We want to find the thickness of a film with (001) faces at which NiSi (Pnma) has a work function of 4.459 eV, to within 0.006 eV, using PBEsol in VASP. Because runs can only be done at 5.5, 8.3, 11 and 13.8 Å, the question has to be settled at one of these settings.

Starting from 5.5 Å, the result is 4.352 eV. The first run used the setting at the very end of the range, and its result came out too low. That leaves only the settings on one side of it, so the next run used 11 Å, which gave 4.474 eV.

Because the runs at 5.5 Å and 11 Å lie on either side of the target, we run at 8.3 Å next and obtain 4.460 eV. That is close enough to the target of 4.459 eV, and no further runs are needed.